Problem: which of 8 crystals that contain vanadium has a maximum atomic spin moment of 0.26 μB, within 0.06 μB? The maximum atomic spin moment is calculated with LDA in FLEUR MaX-R8.1, one candidate at a time. The crystal structures had been relaxed with r2SCAN beforehand. For each candidate, the density of states near the Fermi level is already available from previous calculations:

```
candidate,structure,DOS within 0.2 eV of the Fermi level (states/eV per atom)
NbVO4,I-4m2,0.609
V2O3,R-3c,0.662
VAlO3,cubic perovskite,0.598
V3Ge,P6_3/mmc,1.546
V3Cu,Pm-3n,1.808
TaVN2,P4/mmm,0.780
VO2,rutile,0.661
V3Si,P6_3/mmc,1.536
```

Among crystals that contain vanadium, a higher density of states near the Fermi level has mostly gone with a smaller maximum atomic spin moment in earlier results. The search uses this as a guide. NbVO4 is calculated first and gives 1.49 μB. Too high. Next is a crystal with a higher density of states near the Fermi level, namely V3Si (1.536 states/eV per atom), which gives 0.00 μB. Too low. Next is a crystal with a lower density of states near the Fermi level, namely TaVN2 (0.780 states/eV per atom), which gives 0.34 μB. After three runs, the search stops here. The rule and the results so far place the density of states near the Fermi level of the wanted crystal between 0.780 states/eV per atom and 1.536 states/eV per atom. No untried candidate has a density of states near the Fermi level in that range. The closest value came from TaVN2, with 0.34 μB.